At which biaxial strain in the (001) plane does the volume per atom of TiNbAl2Ru4 (P4/mmm) come to 14.11 Å³, to within 0.04 Å³? This is answered here by PET-OMAD-S calculations using UPET 0.3.1. Only the settings -2, -1, 0, +1 and +2 % can be used for runs.

The initial run is carried out at 0 % and gives 13.99 Å³.

So far the value is too low. It is known that stretching a crystal usually gives it more volume, and the search is therefore moved to +1 %, where 14.17 Å³ results.

Between the neighbouring settings 0 % and +1 % no further setting is available, and the target of 14.11 Å³ falls between their results. Neither result is within the tolerance. The best approximation is 14.17 Å³, obtained at +1 %. By interpolation along a straight line, the target would be reached at about +0.7 %.